Locating the pressure at which Ge4Te2SeS (C2/m) reaches a set volume per atom

For Ge4Te2SeS (C2/m), which pressure brings the volume per atom to 21.47 Å³, within 0.05 Å³? Each trial is an LDA calculation in VASP 6.6.1. The available settings are 0, 1, 2 and 3 GPa. There are no runs at any other setting.

At 0 GPa, the result is 22.43 Å³.
Current value: too high. The physics says that pressure lowers the volume per atom, so the next setting is 2 GPa, and it yields 21.79 Å³.
On a straight line through the last two results, the target sits at about 3.0 GPa. At 3 GPa, the nearest setting, we get 21.50 Å³.
That meets the target of 21.47 Å³ within the tolerance, which ends the search.